# A crystal with the wanted formation energy among crystals that contain tungsten

Among 12 crystals that contain tungsten, I'm looking for one whose formation energy comes to -2.365 eV/atom, within 0.100 eV/atom. Method: TM in VASP, one candidate per run. Here is the known mean atomic mass for every candidate:

```
candidate  structure  mean atomic mass (u)
Sr4WMoO8        Cmmm                 54.16
AlIrWMo         Pmmm                124.75
Ta3WC4         Pm-3m                 96.84
Nb2W          I4/mmm                123.22
SrMnWO6         P312                 46.93
Cr3W2N5        P-6m2                 59.37
Ta2WMoC4        Pmm2                 86.22
Ag12W           Im-3                113.71
ScWO4           Cmmm                 48.80
IrW3O8          Immm                 72.64
VWB2            Amm2                 64.10
W6Si2Ge        P-62m                136.87
```

Among crystals that contain tungsten, a higher mean atomic mass has mostly gone with a higher formation energy in earlier results, so the search uses that as a guide.

I started with Ta3WC4, which gives a formation energy of -0.479 eV/atom.

The result is above the target, so the next candidate should have a lower mean atomic mass. SrMnWO6 has 46.93 u and comes out at -2.344 eV/atom.

So this crystal is the one, and no further candidates need checking.